This memo records a search for the share of Te replaced by Se at which PtMo3Te8 (Pmm2) has a formation energy of -0.0984 eV/atom, within 0.0100 eV/atom, using rVV10 in the unnamed code. The set of permitted settings is 0, 37.5, 50, 75 and 100 %. Runs outside this set are not possible.

A first calculation at 100 % returns -0.3673 eV/atom. The extreme setting used first gave a value below the target, so the search continues on one side only, with 50 %. The result is -0.2288 eV/atom. A straight line through the last two runs reaches the target at about 3 %. The nearest available setting is 0 %, which gives -0.0963 eV/atom. This satisfies the tolerance, so no further runs are needed. Total: three runs.